PBEsol calculations in GPAW are used to identify, among 13 films with (100) faces, a crystal whose work function equals 2.502 eV within 0.050 eV. One candidate is calculated at a time. Earlier calculations provide the mean nearest-neighbour distance of every candidate, and these values are collected below.

| candidate | crystal structure | film | mean nearest-neighbour distance (Å) |
|---|---|---|---|
| WMoN2(100) | Imm2 | 4.3 Å | 2.0739 |
| TaNbN2(100) | Imm2 | 8.8 Å | 2.1398 |
| Ba3Ge2(100) | P4_32_12 | 12.5 Å | 3.0143 |
| FeCoSi2(100) | P2_1 | 4.4 Å | 2.2730 |
| Hf4TiC5(100) | C2/m | 4.6 Å | 2.1172 |
| SiGe2C(100) | Pmn2_1 | 7.7 Å | 2.0644 |
| TaMoSi2Ge2(100) | C2/m | 16.3 Å | 2.6286 |
| CeNi2As2(100) | I4/mmm | 4.0 Å | 2.3937 |
| ZrHfSiGe(100) | Pmn2_1 | 7.6 Å | 2.5761 |
| Fe3Co2Ni(100) | Cmmm | 7.6 Å | 2.4019 |
| Lu2InPd2(100) | P4/mbm | 3.8 Å | 2.7005 |
| Nb2CN(100) | Imm2 | 6.0 Å | 2.0968 |
| BaRh2AsP(100) | I4mm | 5.9 Å | 2.5108 |

Candidates are selected on the basis that, for films with (100) faces, earlier results mostly link a larger mean nearest-neighbour distance with a smaller work function. The first candidate, BaRh2AsP(100), yields a work function of 3.947 eV. A larger mean nearest-neighbour distance is sought next because the value is too high, and Ba3Ge2(100), with a mean nearest-neighbour distance of 3.0143 Å, gives 2.494 eV. This crystal is therefore the one sought, and the search was ended after two runs.